Search over thickness of a film with (11-20) faces for a given electron affinity of MgSiN2 (P3m1)

The question addressed here is at which thickness of a film with (11-20) faces the electron affinity of MgSiN2 (P3m1) comes to 2.539 eV, allowing a deviation of 0.009 eV. Calculations with HSE06@PBE, run in GPAW, are used to answer it. Structural relaxation was done in a separate, earlier step with PBEsol, and the values here were computed on the resulting structures. Calculations in this data set can be run only at 6.2, 7.7, 9.3 and 10.8 Å, and no intermediate settings are available.

The search begins at 7.7 Å, where the result is 2.642 eV. The result is too high, but one run cannot show which way the setting should change, so the next calculation is done at 10.8 Å. It gives 2.498 eV. The target now lies between the results at 7.7 Å and 10.8 Å, so the next run is at 9.3 Å, between the two, and gives 2.538 eV. That result lies close enough to the target of 2.539 eV, and no further runs were needed.